Screening of crystals that contain cobalt by formation energy

Target: formation energy of -0.2501 eV/atom, within 0.0100 eV/atom, among 10 crystals that contain cobalt. Method PBEsol, program CP2K, one candidate per run. The table below lists the mean nearest-neighbour distance for each candidate, as obtained in earlier calculations.

| candidate | structure | mean nearest-neighbour distance (Å) |
|---|---|---|
| CoRu3Si2Ge2 | Pm | 2.412 |
| NbCoIrRu | Pmmm | 2.670 |
| CoIrRuSi6 | I4mm | 2.373 |
| Co2NiPdSi8 | C2/m | 2.308 |
| MgCo6Ge6 | P6/mmm | 2.437 |
| CoNi2PdSi2Ge2 | Pm | 2.319 |
| Mn2CoPd | P4/mmm | 2.531 |
| Ti3Co4Ag | R-3m | 2.441 |
| Co2Pd2BiSbAs2 | Pmm2 | 2.520 |
| CoPtSi | half-Heusler | 2.368 |

Previous results show that, for crystals that contain cobalt, the mean nearest-neighbour distances and formation energies mostly rise together: a larger mean nearest-neighbour distance goes with a higher formation energy. The choice was made accordingly.

The search begins with CoNi2PdSi2Ge2, which gives -0.4299 eV/atom. Since the result is too low, Ti3Co4Ag follows, its mean nearest-neighbour distance being larger at 2.441 Å. It gives -0.2476 eV/atom. The crystal sought is therefore this one. No further candidates were examined.